### Screening films with (010) faces that contain vanadium for a given surface energy

The aim is to find, among 8 films with (010) faces that contain vanadium, a crystal whose surface energy is 1.69 J/m² to within 0.06 J/m². The surface energy was computed with SevenNet-l3i5 in SevenNet, one candidate at a time. The table below gives the mean nearest-neighbour distance for each candidate, as obtained in earlier calculations.

```
candidate    crystal structure    film  mean nearest-neighbour distance (Å)
SrVN2(010)              P2_1/c  11.0 Å                               1.9856
VNi2(010)                 Immm   8.8 Å                               2.4801
TiVO4(010)                Cmmm   6.6 Å                               1.8591
HfVSi4(010)               Amm2   5.4 Å                               2.5156
VPt2(010)                 Immm   5.7 Å                               2.6757
YVSi2(010)              Pmc2_1  10.7 Å                               2.5481
TaVO5(010)              P2_1/m   9.3 Å                               1.8040
NbVO5(010)                  Cm   7.5 Å                               1.7576
```

The choice is guided by earlier results for films with (010) faces that contain vanadium: those with a larger mean nearest-neighbour distance mostly also have a higher surface energy.

For the first candidate, TiVO4(010), the calculation yields a surface energy of 0.35 J/m². Too low a value calls for a larger mean nearest-neighbour distance. The next candidate is YVSi2(010), at 2.5481 Å, and it gives 1.33 J/m². This is below the target, so we turned to VPt2(010), whose mean nearest-neighbour distance of 2.6757 Å is larger. Its result is 2.01 J/m². Taken together, the results so far and the rule that guided the search place the wanted crystal at a mean nearest-neighbour distance between 2.5481 Å and 2.6757 Å. None of the candidates not yet computed falls within this interval, so the search ends here. The closest result was obtained for VPt2(010), at 2.01 J/m².